Sn3SeO6 (P-1): determination of the biaxial strain in the (001) plane that yields a specified strain normal to the plane

The aim is to find the biaxial strain in the (001) plane at which the strain normal to the plane of Sn3SeO6 (P-1) reaches -0.8 %, within 0.2 %. This is determined by calculations with rev-vdW-DF2 in VASP. Calculations are available only at -1.6, -0.8, +0.8 and +1.6 %.

At -1.6 %, the first calculation yielded 1.6 %. As the result is too high and a crystal that is stretched in a plane usually gets thinner across it, the search was moved accordingly. With -0.8 %, 0.8 % was obtained.

Joining the last two results by a straight line puts the target at roughly +0.80 %. At +0.8 %, the nearest available setting, the result was -0.9 %. This lies within the tolerance, and the search was completed.